Here the aim is to find, among 10 crystals that contain nitrogen, one with a band gap of 1.27 eV, within 0.05 eV. The calculations use r2SCAN in VASP 6.6.1 and cover one candidate at a time. The crystal structures had been relaxed with PBE before these calculations. The table below lists the mean atomic mass of each candidate. These values are already known.

| candidate | structure | mean atomic mass (u) |
|---|---|---|
| Zr2TeN | Pmm2 | 81.0 |
| YScInN3 | I4mm | 48.5 |
| Sc2Al2GaInN6 | Amm2 | 34.4 |
| Hf2CN | R-3m | 95.7 |
| Hf3NbN4 | C2/m | 85.6 |
| HfTa2N3 | P-3m1 | 97.1 |
| Hf3W2MoN6 | P3 | 90.3 |
| ScGa3N4 | P-6m2 | 38.8 |
| ScAlIn2N4 | Cmmm | 44.7 |
| MgZn2N2 | P-3m1 | 36.6 |

The choice is guided by earlier results. For crystals that contain nitrogen, those with a higher mean atomic mass mostly show a smaller band gap.

The first candidate is Hf2CN. Its band gap comes out as 0.00 eV.

This lies below the target. A crystal with a lower mean atomic mass is tried next: ScGa3N4, at 38.8 u. The result is 1.27 eV.

This crystal is the one sought. The search took two runs.